So for AlGaSbAs (P3m1), we're looking for the pressure where the volume per atom comes out at 25.41 Å³, within 0.04 Å³. The runs are PBEsol, done in GPAW 26.7.0. Runs are possible at 0, 0.5, 1 and 1.5 GPa. That's the full list.

Start with 0 GPa. It comes out at 25.73 Å³. Our value is too high. Because pressure lowers the volume per atom, the next step is 0.5 GPa. It gives 25.52 Å³. Good direction. Not enough, though. We push on to 1 GPa and get 25.32 Å³. Between 0.5 GPa and 1 GPa there is nothing else to try. The target 25.41 Å³ lies between them, yet both results miss the tolerance. We report 1 GPa, with 25.32 Å³, as the closest. A straight line between the two suggests 0.77 GPa.